Which biaxial strain in the plane normal to [001] gives WC (P-6m2) a shortest interatomic distance of 2.246 Å, allowing 0.004 Å? The answer comes from calculations with PBE, run in the unnamed code. Runs can only be done at -4.73, -0.37, 0 and +3.69 %. Nothing in between is available.

We start at 0 % and obtain 2.207 Å.

The value so far is too low. Since stretching a crystal usually moves its atoms apart, the next run moves to +3.69 %, which gives 2.244 Å.

That is close enough to the target of 2.246 Å, so the search stops here after two runs.